Using MACE 0.3.16 and MACE-MPA-0, the formation energy is calculated for candidates from a set of 12 crystals that contain gallium, one at a time, until a value within 0.070 eV/atom of -1.998 eV/atom is found.

For each candidate, the mean nearest-neighbour distance from earlier calculations is as follows.

| candidate | structure | mean nearest-neighbour distance (Å) |
|---|---|---|
| AlGa4In3O12 | P-3m1 | 1.998 |
| GaInCdTe4 | P222 | 2.741 |
| AlGa7P6N2 | R3m | 2.222 |
| Al3Ga4BiAs6 | I-4m2 | 2.504 |
| AlGaSe5 | I-4 | 2.488 |
| Mn2GaB | Pmn2_1 | 2.126 |
| AlGaBN3 | P3m1 | 1.738 |
| Sc5Ga3O12 | R3 | 2.001 |
| AlGaTe2 | I4/mcm | 2.830 |
| Ga3AlN4 | C2/m | 2.090 |
| Al4Ga4As5PN2 | Cm | 2.163 |
| Al3GaP2N2 | Pm | 2.044 |

Selection rule, valid for crystals that contain gallium: a larger mean nearest-neighbour distance mostly indicates a higher formation energy, according to earlier results. For AlGaSe5, the first crystal calculated, the formation energy comes out as -0.469 eV/atom. The value is too high. AlGa4In3O12, with its smaller mean nearest-neighbour distance of 1.998 Å, is calculated next and yields -1.994 eV/atom. This is the crystal that was looked for. No further candidates are examined.